Search over pressure for a chosen mean nearest-neighbour distance of Cs2O (R-3m)

Target: a mean nearest-neighbour distance of 2.77 Å for Cs2O (R-3m), within 0.01 Å. Setting varied: pressure. Each run is calculated with r2SCAN in VASP 6.6.1. The workflow accepts 0, 2, 4 and 6 GPa as settings and no others.

The initial run is made at 0 GPa and gives 2.86 Å.

It is known that pressure usually brings the atoms closer together. As the value so far is too high, 2 GPa is the appropriate next setting. It yields 2.81 Å.

Drawing a straight line through the last two results puts the target near 3.6 GPa. The next run uses 4 GPa and gives 2.77 Å.

The target of 2.77 Å is met within the tolerance after three runs.